The following runs, performed with MACE-MPA-0 in MACE, seek the pressure that brings the density of GaInTe2 (I4/mcm) to 6.0 g/cm³, with a tolerance of 0.1 g/cm³. Calculations are available only at the following settings: 0, 1, 2 and 4 GPa.

Starting at 0 GPa, the value obtained is 5.8 g/cm³.

So far the result is too low. It is known that pressure raises the density. The search therefore moves to 1 GPa, which yields 6.0 g/cm³.

This is close enough to the target of 6.0 g/cm³ to satisfy the tolerance. The search therefore ends, having required two runs.